## Strain along [001] under uniaxial stress required for a chosen density in ZrHfV2Si2Ge2 (Pmm2)

At what strain along [001] under uniaxial stress does the density of ZrHfV2Si2Ge2 (Pmm2) reach 7.520 g/cm³, within 0.004 g/cm³? We answer this with PET-OMAD-S calculations in UPET 0.3.1. Calculations can only be run at the following settings: -2.25, -1.5, -0.75 and 0 %.

We started at -2.25 %, which gives 7.551 g/cm³.

Stretching a crystal usually lowers its density, as is well established. With the value too high, the search moves to -0.75 % and obtains 7.492 g/cm³.

From the last two runs, a linear estimate gives roughly -1.46 %. The run at -1.5 %, the closest available, yields 7.521 g/cm³.

That falls within the tolerance, which ends the search after three runs.